The search covers 10 crystals that contain sodium and looks for a band gap of 3.701 eV, allowing 0.100 eV. Candidates are calculated singly with PBEsol, using GPAW 26.7.0.

The following table gives the mean nearest-neighbour distance of the candidates, taken from calculations made earlier.

| candidate | mean nearest-neighbour distance (Å) |
|---|---|
| NaPb2BiO6 (P4mm) | 2.138 |
| Na2Li4InSb (R-3m) | 2.935 |
| NaLiTa2S6 (Cmmm) | 2.487 |
| Na3SbAs2Cl2 (Fmm2) | 2.755 |
| Na3PSe4 (I-43m) | 2.505 |
| NaAg2 (cubic Laves) | 2.934 |
| NaLi2H3 (P-3m1) | 2.113 |
| Rb2NaAlF6 (Fm-3m) | 2.106 |
| Na2ZnSnO4 (C2/m) | 2.162 |
| NaZn4Bi2 (R-3m) | 2.768 |

For crystals that contain sodium, a larger mean nearest-neighbour distance has mostly been found together with a smaller band gap in earlier results. The search uses this to decide which candidate to calculate next.

For NaPb2BiO6, the first crystal calculated, the band gap is 0.346 eV. With the last result too low, Rb2NaAlF6 is chosen next for its smaller mean nearest-neighbour distance of 2.106 Å. Its calculation gives 6.992 eV. Since the result lies above the target, a crystal with a larger mean nearest-neighbour distance is taken next: NaLi2H3, at 2.113 Å, which gives 3.632 eV. This crystal is therefore the one the search was looking for, and the search ends after three runs.